A volume per atom of 12.59 Å³, within 0.30 Å³, is the target for a search among 9 crystals that contain tin. Each candidate is calculated in turn with HSE06 in the unnamed code.

For every candidate, the mean atomic mass is available in advance, as listed here.

```
candidate  structure  mean atomic mass (u)
Ni3Sn       P6_3/mmc                  73.7
Fe2IrSn        F-43m                 105.7
LiPd2Sn      Heusler                  84.6
Ti3SnC         Pm-3m                  54.9
SiGe4SnN8         Pm                  39.2
CuAgSn          R-3m                  96.7
Ni5Sn            R32                  68.7
SnPb6Se7        R-3m                 136.8
CuSn       NiAs type                  91.1
```

The choice is guided by earlier results for crystals that contain tin, in which a higher mean atomic mass mostly came with a larger volume per atom.

For Fe2IrSn, the first candidate, a volume per atom of 14.78 Å³ is obtained. As the last value lies above the target, CuAgSn, with a lower mean atomic mass of 96.7 u, follows. It yields 19.60 Å³. A step away from the target is seen for CuAgSn, against the rule of thumb. The mean atomic mass is thus not all that matters. The search is resumed. A lower mean atomic mass is sought because the last value is too high. The candidate Ti3SnC (54.9 u) is taken and gives 14.88 Å³. With the result too high, SiGe4SnN8 is calculated next, as its mean atomic mass of 39.2 u is lower. The value obtained is 12.58 Å³. The target of 12.59 Å³ is met, so this is the crystal that was looked for.